## Screening of crystals of space group P3m1 that contain nitrogen by shear modulus

A crystal with a shear modulus of 53.1 GPa, to within 6.0 GPa, is to be found among 12 crystals of space group P3m1 that contain nitrogen. Each candidate is calculated in turn with PBEsol in the unnamed code. The following table lists the candidates together with their formation energy, taken from earlier calculations.

```
candidate      formation energy (eV/atom)
ZrTiMo2N4                          -1.061
TaAlCN                             -0.501
Y3ScGa4In4N12                      -0.555
HfNbMo2N4                          -0.914
NbVN2                              -0.908
ScAl5N6                            -1.469
ScIn5N6                            -0.285
AlGa3P2N2                          -0.310
Hf2NbC2N                           -1.150
Al2Ga3BN6                          -0.863
ScGa5N6                            -0.743
TiVMo2N4                           -1.026
```

Among crystals of space group P3m1 that contain nitrogen, a higher formation energy has mostly been found together with a lower shear modulus in earlier results, and the selection was guided accordingly.

For the first candidate, ScAl5N6, a value of 87.2 GPa is found.

The last value lies above the target. Moving to a higher formation energy, Hf2NbC2N (-1.150 eV/atom) is calculated, and 192.3 GPa is obtained.

Against expectation, Hf2NbC2N gives a value further from the target. The formation energy thus does not account for everything, and further candidates are calculated. Since the value is too high, a candidate with a higher formation energy is chosen. AlGa3P2N2 (-0.310 eV/atom) gives 53.2 GPa.

The target of 53.1 GPa is matched within the tolerance by this crystal, and the search was closed after three runs.